We look for the biaxial strain in the (001) plane at which AlGa3As2N2 (Cmm2) has a mean nearest-neighbour distance of 2.107 Å (to within 0.001 Å), using PBEsol in VASP. Runs can be performed at -1, -0.5, 0, +0.5 and +1 %, but not at any intermediate setting.

Our first run is at 0 % and gives 2.100 Å. The value we have is too low, and stretching a crystal usually moves its atoms apart. This places the next run at +0.5 %, which returns 2.104 Å. A straight line through the last two runs reaches the target at about +0.88 %. The nearest available setting, +1 %, gives 2.107 Å. This matches the target of 2.107 Å within the tolerance, so the search ends.